## A target ionisation energy among films that contain antimony

We have 11 films that contain antimony and want the one whose ionisation energy is 5.387 eV, within 0.090 eV. Each candidate gets its own HSE06 calculation in VASP, one after another. The crystal structures were relaxed beforehand with PBEsol, and these calculations start from those structures.

From earlier calculations we already know the band gap of each candidate, which is listed here:

```
candidate        crystal structure                    film  band gap (eV)
CaAgSb(010)                   Pnma                   6.8 Å          0.872
Sb4Te3S3(010)                   Cm                   8.2 Å          1.431
LaZnSbO(100)                     –  8 Å, Sb at the surface          1.226
Al3GaSb4(11-20)                R3m                   8.7 Å          1.254
Al3SbAs2(100)                 Imm2                   4.1 Å          2.488
KHgSb(11-20)              P6_3/mmc                   9.6 Å          1.415
In3SbP2(11-20)                P3m1                   4.3 Å          2.223
AlGa2Sb3(100)                 Imm2                   4.3 Å          1.840
Al5Sb3As2(100)               I-4m2                   4.2 Å          1.979
Al2GaSb3(010)                 Imm2                  19.6 Å          1.225
Na3Sb(0001)               P6_3/mmc                  18.9 Å          1.116
```

What guides the choice is a trend in earlier results for films that contain antimony: where the band gap is larger, the ionisation energy is mostly higher too.

1. The first calculation is for LaZnSbO(100), and the result is 3.304 eV.
2. Since that is too low, Al3SbAs2(100), with a larger band gap of 2.488 eV, is next. Result: 5.925 eV.
3. A straight line through the last two results puts the target at a band gap of about 2.229 eV. Among the candidates left, In3SbP2(11-20) comes nearest with 2.223 eV, and it gives 5.554 eV.
4. Following a straight line through the last two results lands at a band gap near 2.104 eV. Al5Sb3As2(100), at 1.979 eV, is the nearest remaining match, and it gives 5.544 eV.
5. We're above the target, so we pick AlGa2Sb3(100), whose band gap of 1.840 eV is smaller. That gives 5.346 eV.

That settles it: this crystal is the one we were looking for.